Question: at which biaxial strain in the (0001) plane does the effective electron mass of MoS2 (P6_3/mmc) reach 0.547 mₑ, within 0.005 mₑ? Calculations with PBE+D3(BJ) in the unnamed plane-wave code are used to find out. Calculations are limited to -1.6, -0.8, 0 and +0.8 %.

At 0 % the result is 0.584 mₑ.

With the value above target, the next run goes to -1.6 % to see the trend. It gives 0.521 mₑ.

The last two runs, joined by a straight line, put the target near -0.94 %. Next is -0.8 %, the nearest available, with 0.549 mₑ.

Target reached, and the search ends after three runs.